The lattice parameter c of TiSiPb2O6 (P4/mmm) should reach 3.951 Å, within 0.003 Å. The pressure needed for this is found from MACE-MPA-0 calculations in MACE. Calculations are available only at the following settings: 0, 2.5, 5 and 7.5 GPa.

The search begins at 7.5 GPa, with a result of 3.898 Å. The result is too low, and because pressure usually shortens the lattice parameters, the next setting is 5 GPa. It yields 3.915 Å. A linear estimate from the last two runs points to about −0.3 GPa. The closest setting available is 0 GPa, which gives 3.953 Å. This is within the tolerance, which ends the search after three runs.